### Screening crystals of space group P3m1 that contain carbon for a target density

Among 10 crystals of space group P3m1 that contain carbon, we searched for one with a density of 11.65 g/cm³, within 0.30 g/cm³, calculating one candidate at a time with GPAW at the LDA level.

The following table lists the mean atomic mass, already known, for each of the candidates.

| candidate | mean atomic mass (u) |
|---|---|
| Ge11C | 68 |
| TaSi3Ge2C2 | 54 |
| TiSi7C8 | 21 |
| Si2Ge2SnC | 55 |
| Ge2SnC3 | 50 |
| HfC | 95 |
| WMoC | 97 |
| SiGe5C2 | 52 |
| Si3C | 24 |
| Ge3C | 57 |

In earlier results for crystals of space group P3m1 that contain carbon, crystals with a higher mean atomic mass mostly had a higher density as well, which guides the selection here. The search starts with Si2Ge2SnC, which yields a density of 5.26 g/cm³. Being too low, this led us to a candidate with a higher mean atomic mass, namely HfC (95 u), for which the calculation gives 11.72 g/cm³. With this result, the search has found the crystal it was looking for, after two runs.